Target: a volume per atom of 14.51 Å³ for AlPt (P2_13), within 0.03 Å³. Setting varied: pressure. Method: MACE-MPA-0 in MACE 0.3.16. For this question, the choice is limited to 0, 2, 4 and 8 GPa, since those are the only settings at which runs are possible.

Starting at 8 GPa, we obtain 14.13 Å³. The current value is too low, and pressure lowers the volume per atom. This points to 4 GPa as the next setting. The run gives 14.37 Å³. A linear estimate from the last two runs puts the target near 1.7 GPa. We run at 2 GPa, the closest available setting, and get 14.51 Å³. This falls inside the tolerance, so no further runs are needed. In total the search took three runs.